# Which of the crystals of space group Pmn2_1 that contain phosphorus has the wanted Debye temperature: work so far

Among 10 crystals of space group Pmn2_1 that contain phosphorus, we want one with a Debye temperature of 549.5 K, accepting a deviation of up to 10.0 K. The candidates are run one by one with PBEsol in VASP 6.6.1.

For each candidate, the mean nearest-neighbour distance is known from previous calculations, as listed below.

| candidate | mean nearest-neighbour distance (Å) |
|---|---|
| Al2PN | 2.018 |
| RuAsP | 2.339 |
| In2AsP | 2.567 |
| GaAlP2 | 2.358 |
| K2Na2PCl | 2.966 |
| Al2AsP | 2.390 |
| Ag3PSe4 | 2.369 |
| AlGaPN | 2.024 |
| Ga2AsP | 2.375 |
| InBAsP | 2.125 |

A useful guide comes from earlier results for crystals of space group Pmn2_1 that contain phosphorus: where the mean nearest-neighbour distance is larger, the Debye temperature is mostly lower.

We started with K2Na2PCl, which gives 220.8 K. The target lies higher, so we went to a crystal with a smaller mean nearest-neighbour distance: RuAsP, at 2.339 Å, which gives 551.1 K. With this value inside the tolerance, the search is complete and this crystal is the answer.